**Finding the share of Ga replaced by Al that gives GaAs (wurtzite) a chosen mean nearest-neighbour distance**

The target is a mean nearest-neighbour distance of 2.433 Å for GaAs (wurtzite), within 0.001 Å, and the variable to adjust is the share of Ga replaced by Al. Each run was a calculation with LDA in VASP. It should be said that runs could only be carried out at 0, 25, 50 and 75 %, and no intermediate settings were considered.

I started at 75 %, which gives 2.437 Å.
The first run used the setting at one end of the available range, and the value it gave was too high. This meant that only the settings on one side of it were left to try, so the next run used 25 %, which gave 2.429 Å.
A linear estimate from the last two runs puts the target at roughly 50 %, so the next run was at 50 %, the closest setting available. It gives 2.433 Å.
This is close enough to 2.433 Å to meet the tolerance, and so the search ended.

The following table brings together all of the runs, listed in the order they were completed.

| share replaced (%) | mean nearest-neighbour distance (Å) |
|---|---|
| 75 | 2.437 |
| 25 | 2.429 |
| 50 | 2.433 |